# Cu2NF (P-4m2): adjusting pressure to obtain a required mean nearest-neighbour distance

For Cu2NF (P-4m2), the question is which pressure yields a mean nearest-neighbour distance of 1.916 Å, within 0.002 Å. The answer is sought through revPBE+D3 calculations performed with GPAW. Results can be obtained at 0, 5, 10 and 15 GPa. Intermediate or additional settings are not available.

A first calculation is made at 0 GPa, with the result 1.961 Å. At this stage the result is too high. It is known that pressure usually brings the atoms closer together. The search therefore moves to 5 GPa, where the value is 1.942 Å.

On a linear estimate from the last two runs, about 11.8 GPa is required. The run at 10 GPa, closest to this, gives 1.927 Å. A straight line through the last two runs reaches the target at about 13.7 GPa. The nearest available setting, 15 GPa, gives 1.915 Å. The value is sufficiently close to the target of 1.916 Å, and the search is complete after four runs.